This search uses PBE in GPAW to calculate the electron affinity of 12 films with (100) faces, one at a time, until one comes to 4.22 eV within 0.08 eV. Here is the band gap for each candidate, taken from earlier calculations.

<table>
<tr><th>candidate</th><th>crystal structure</th><th>film</th><th>band gap (eV)</th></tr>
<tr><td>YTaO4(100)</td><td>P2_1</td><td>5.2 Å</td><td>2.976</td></tr>
<tr><td>Ga2SeS2(100)</td><td>Imm2</td><td>3.7 Å</td><td>2.455</td></tr>
<tr><td>Li3PSe2S2(100)</td><td>P-42_1m</td><td>6.2 Å</td><td>2.449</td></tr>
<tr><td>HfTiO4(100)</td><td>Pmn2_1</td><td>3.9 Å</td><td>4.256</td></tr>
<tr><td>AlIn2Sb3(100)</td><td>I-4m2</td><td>4.6 Å</td><td>1.049</td></tr>
<tr><td>ScInO3(100)</td><td>C2/m</td><td>11.5 Å</td><td>2.396</td></tr>
<tr><td>BaClF(100)</td><td>P4/nmm</td><td>4.4 Å</td><td>5.572</td></tr>
<tr><td>MgZnF4(100)</td><td>Cmmm</td><td>13.4 Å</td><td>4.325</td></tr>
<tr><td>CsRbGa2S4(100)</td><td>C2</td><td>10.6 Å</td><td>2.466</td></tr>
<tr><td>Li3PS4(100)</td><td>I-42m</td><td>14.0 Å</td><td>1.992</td></tr>
<tr><td>ScTaO4(100)</td><td>Cmmm</td><td>10.1 Å</td><td>0.249</td></tr>
<tr><td>Al2GaAs3(100)</td><td>–</td><td>10 Å, As at the surface</td><td>0.843</td></tr>
</table>

Among films with (100) faces, a larger band gap has mostly gone with a smaller electron affinity in earlier results. That is used here to pick candidates.

1. First up is ScTaO4(100), which gives 6.07 eV.
2. Above target. Next is YTaO4(100), chosen for its larger band gap (2.976 eV), and it gives 3.73 eV.
3. The last two results, taken on a straight line, suggest a band gap of roughly 2.405 eV. Nearest to that among the rest is ScInO3(100) (2.396 eV), giving 4.23 eV.

That matches 4.22 eV closely enough, so this crystal is the one.